Among 17 crystals of space group P6_3/mmc, one with a density of 4.392 g/cm³ to within 0.500 g/cm³ is sought. Candidates are calculated one after another, using PBE in the unnamed plane-wave code.

The table below gives the known mean atomic mass of every candidate.

```
candidate  mean atomic mass (u)
CsTaSb2                     139
Ti2H                         32
SiC4                         15
Si2Ge3                       55
FePt                        125
BeAs3                        58
Ta3N                        139
Pt3Te                       178
O                            16
BaZr2                       107
HfO3                         57
W3Bi                        190
NbC3                         32
ScGaOs                      102
HfB                          95
LiNbSe2                      64
Na3Fe                        31
```

Within crystals of space group P6_3/mmc, earlier results associate a higher mean atomic mass mostly with a higher density, which guides the choice.

ScGaOs is calculated first. Its density is 10.149 g/cm³. The result is too high. The next candidate therefore has a lower mean atomic mass: Ti2H, at 32 u, which gives 4.459 g/cm³. The value is within the tolerance of the target, so this is the crystal that was looked for, and two runs were needed.